The aim is to find the strain along [0001] under uniaxial stress at which MgSnAs2 (R3m) has a transverse strain of -0.6 %, to within 0.1 %. Calculations were carried out with PBE in VASP 6.6.1. Runs can be carried out at -3, -1.5, +1.5 and +3 % and at no other settings.

Starting at -1.5 %, the calculation returns 0.3 %. The result up to this point is too high. Given that a crystal that is stretched in one direction usually shrinks across it, the setting +1.5 % is taken next, and it gives -0.3 %. From a linear estimate based on the last two runs, about +3.0 % is expected to give the target. The calculation is therefore run at +3 % and returns -0.6 %. As this lies within the tolerance around the target value, -0.6 %, the search stops here after three runs.